## Finding a chosen mean nearest-neighbour distance among crystals of space group Cm that contain nitrogen

Among 14 crystals of space group Cm that contain nitrogen, one is wanted with a mean nearest-neighbour distance of 2.1971 Å, give or take 0.0200 Å. The mean nearest-neighbour distance comes from r2SCAN calculations in the unnamed code, run for one candidate at a time.

To guide the choice, the mean atomic mass is known for all candidates:

| candidate | mean atomic mass (u) |
|---|---|
| Al3InN4 | 31.47 |
| Ta5NbN6 | 90.14 |
| Ta5WN6 | 97.72 |
| Al4Sb3N | 60.90 |
| AlGa2InAsN3 | 49.77 |
| Al2In3SbN4 | 57.62 |
| Zr4HfTiN6 | 56.27 |
| AlGa4InN6 | 42.06 |
| TaW2CN2 | 98.11 |
| Al2GaInN4 | 36.82 |
| In8PN7 | 65.47 |
| Ga3SbAsPN2 | 58.10 |
| InB3P2N2 | 29.65 |
| B6PN5 | 13.82 |

For crystals of space group Cm that contain nitrogen, earlier results point to a simple pattern: the mean atomic mass and the mean nearest-neighbour distance tend to rise together. A higher mean atomic mass mostly means a larger mean nearest-neighbour distance, and the choice follows from that.

The first crystal calculated is AlGa2InAsN3. Its mean nearest-neighbour distance is 1.9782 Å.

Since the result is below the target, a crystal with a higher mean atomic mass comes next. In8PN7, at 65.47 u, gives 2.1841 Å.

That matches 2.1971 Å within the tolerance, so this crystal is the one sought, found after two runs.